## Biaxial strain in the (0001) plane as a control on the mean nearest-neighbour distance of La4Ti3O12 (R-3)

Goal: a mean nearest-neighbour distance of 2.0101 Å for La4Ti3O12 (R-3), within 0.0008 Å, by choice of biaxial strain in the (0001) plane. The runs are done with CHGNet 0.3.0+D3(BJ) in the chgnet package. Only the settings -2.25, -1.5, -0.75 and 0 % are available for runs.

The search begins at 0 %, with a result of 2.0258 Å.
The value so far is too high. Since stretching a crystal usually moves its atoms apart, the next run uses -1.5 %. It gives 2.0152 Å.
The linear estimate from the last two runs is about -2.22 %. We use the closest setting, -2.25 %, and get 2.0104 Å.
The result lies within the tolerance, and the target of 2.0101 Å is met after three runs.

All runs from this section are collected in the following table in the order they were carried out.

```
strain (%)  mean nearest-neighbour distance (Å)
0                                        2.0258
-1.5                                     2.0152
-2.25                                    2.0104
```